Task: find which of 10 crystals that contain indium has an effective electron mass of 0.08 mₑ, within 0.01 mₑ. The effective electron mass is calculated for one candidate at a time with r2SCAN in GPAW.

The following band gaps come from earlier calculations on the candidates.

| candidate | band gap (eV) |
|---|---|
| Al2Ga2InAs5 (Cm) | 1.31 |
| AlInHgTe2S2 (C2) | 1.20 |
| Al4In2Sb3As3 (Cm) | 0.75 |
| InTlB2O6 (R-3) | 2.14 |
| AlIn5As5P (Pm) | 0.49 |
| AlIn5N6 (R3) | 0.60 |
| AlInO3 (P6_3/mmc) | 3.05 |
| Al8In2Sb5P5 (Cm) | 0.77 |
| YInCd2O5 (P6_3/mmc) | 1.43 |
| YScIn2N4 (Cm) | 1.60 |

The choice is guided by earlier results for crystals that contain indium: a larger band gap there mostly comes with a larger effective electron mass.

Starting with AlIn5As5P, the result is 0.04 mₑ.

Since the value is too low, the next candidate is Al4In2Sb3As3, whose band gap is larger (0.75 eV). Result: 0.10 mₑ.

A straight line through the last two results puts the target at a band gap of about 0.66 eV. Of the remaining candidates, AlIn5N6 comes nearest (0.60 eV) and gives 0.08 mₑ.

This crystal is the match, found after three runs.